The question is at which biaxial strain in the (110) plane the Fermi velocity of Au (fcc) reaches 12.96 ×10⁵ m/s, within 0.01 ×10⁵ m/s. It is answered by PBE+SOC calculations in FLEUR. Prior to these calculations, the structures were relaxed with PBEsol. Runs may be carried out at -1.5, 0, +1.5 and +3 %, and at no other settings.

First, 0 % is tried. This gives 13.01 ×10⁵ m/s. This is too high, and with one run it is not yet known which way to go. A second run is made at +1.5 %, giving 12.96 ×10⁵ m/s. The target of 12.96 ×10⁵ m/s is reached within the tolerance. No further settings were tried.